The task was to determine at which pressure Si7Ge3 (Imm2) has a volume per atom of 19.6 Å³ to within 0.1 Å³. I answered it with Tersoff runs in LAMMPS. I can only run calculations at the following settings: 0, 2, 4 and 6 GPa.

I began with a run at 0 GPa, which gave 20.8 Å³.
At this point the result is too high. I know that pressure lowers the volume per atom, so the next setting to try is 4 GPa. It gave 19.9 Å³.
From a straight line through the last two runs I expected the target near 5.3 GPa. The run at 6 GPa, the nearest setting, gave 19.6 Å³.
The result lies within the tolerance of the target, so no further runs are needed.